# Screening crystals that contain silicon for a target density

Which of 14 crystals that contain silicon reaches a density of 6.20 g/cm³, within 0.20 g/cm³? MACE-MPA-0+D3(BJ) calculations in MACE test one candidate at a time.

Known mean atomic mass of the candidates:

```
candidate          mean atomic mass (u)
ZnSiN2 (Pna2_1)                      30
ZrHfSi2O8 (I-4m2)                    38
Be2SiGeAs2P2 (P1)                    41
HfSi2GeO8 (P2/m)                     36
Zr3SiO8 (P-43m)                      36
Cd3SiO5 (P4/nmm)                     49
SnSiO4 (Imm2)                        35
K2Ag2SiGeO6 (C2)                     41
SiC (P6_3mc)                         20
SiPbAsP (R3m)                        85
Hf3SiO8 (Pmm2)                       58
Si3GeO8 (C2/m)                       24
HfSiO4 (Pmn2_1)                      45
MgSiAs2O8 (Amm2)                     28
```

For crystals that contain silicon, earlier results suggest that the density is mostly higher where the mean atomic mass is higher, so the choice follows the mean atomic mass.

First up is SnSiO4, at 2.84 g/cm³.

Since the result falls short of the target, the next candidate is chosen with a higher mean atomic mass. This is Hf3SiO8, with a mean atomic mass of 58 u, and its calculation yields 8.93 g/cm³.

A straight line through the two latest results reaches the target at a mean atomic mass of about 48 u. Next is Cd3SiO5, the closest left at 49 u, giving 6.24 g/cm³.

This is the crystal that was wanted, and the search ends.